A band gap of 2.90 eV, within 0.01 eV, is targeted for ScAl2GaN4 (Cm) by varying the strain along [010] under uniaxial stress. All runs were made in VASP with PBEsol. It should be kept in mind that calculations are possible at -4.5, -3, -1.5 and 0 % and at no other settings.

A first calculation was made at 0 %, giving 3.01 eV. A result that is too high at the edge of the range leaves only one direction open. Accordingly, −1.5 % was chosen next, giving 2.97 eV.

From a straight line through the two most recent results, the target should be met near −4.1 %. The run was made at −4.5 %, the nearest possible setting, giving 2.81 eV. The linear estimate based on the last two points is about −2.8 %. Since −3 % is the nearest setting that can be used, it was run next and yields 2.90 eV. The target of 2.90 eV is thus met within tolerance, and the search stops here.